This search goes through 11 elemental crystals to find one with a bulk modulus of 179 GPa, within 9 GPa. Candidates are calculated one by one with r2SCAN+rVV10, using VASP. The table below lists the volume per atom for each candidate. These values come from earlier calculations.

```
candidate	structure	volume per atom (Å³)
As	R-3m	21.940
Ir	fcc	14.222
Pt	fcc	15.219
Ta	bcc	18.003
Ag	fcc	17.018
Cd	hcp	21.480
Cu	fcc	11.354
Pd	fcc	14.799
Rh	fcc	13.661
Mo	bcc	15.608
Nb	bcc	18.154
```

The choice is guided by earlier results for elemental crystals. In these, the crystals with a larger volume per atom mostly have a lower bulk modulus. First, As is calculated. The result is a bulk modulus of 44 GPa. Too low. Following the rule of thumb, we pick Ta, with a smaller volume per atom of 18.003 Å³. The result is 206 GPa. Linear estimate from the last two results: volume per atom about 18.659 Å³. The nearest remaining candidate, Nb at 18.154 Å³, gives 183 GPa. The value is within the tolerance. This crystal is therefore the one sought, and the search ends after three runs.